The question considered here is which of 9 crystals that contain lithium reaches a longitudinal speed of sound of 2.984 km/s to within 0.100 km/s. Calculations in UPET with PET-MAD-S 1.6 address it, candidate by candidate. The mean atomic mass of each candidate is already known and is listed in the following table.

<table>
<tr><th>candidate</th><th>mean atomic mass (u)</th></tr>
<tr><td>NaLiGa2Te4 (I-4)</td><td>84.97</td></tr>
<tr><td>Li3TlTe2Se (P4/mmm)</td><td>79.91</td></tr>
<tr><td>Na3LiGa4S8 (P-4)</td><td>38.21</td></tr>
<tr><td>LiCl (rock salt)</td><td>21.20</td></tr>
<tr><td>LiBiPCl (Pmn2_1)</td><td>70.59</td></tr>
<tr><td>LiIn2Rh (Heusler)</td><td>84.87</td></tr>
<tr><td>NaLiSi4N6 (Cm)</td><td>18.86</td></tr>
<tr><td>Li2BrCl (P4/mmm)</td><td>32.31</td></tr>
<tr><td>Li3AuBr4 (I4/mmm)</td><td>67.18</td></tr>
</table>

In selecting candidates, use is made of the observation, based on earlier results for crystals that contain lithium, that a higher mean atomic mass is mostly associated with a lower longitudinal speed of sound.

1. The calculation for LiCl, taken first, gives 5.600 km/s.
2. To lower the result, a candidate with a higher mean atomic mass is selected, namely Li3AuBr4 (67.18 u). It yields 3.188 km/s.
3. Drawing a straight line through the two most recent results, the target corresponds to a mean atomic mass of roughly 71.07 u. Among the candidates left, LiBiPCl, with 70.59 u, lies closest, and its calculation gives 2.952 km/s.

This crystal is therefore the one that was sought, and the search ends after three runs.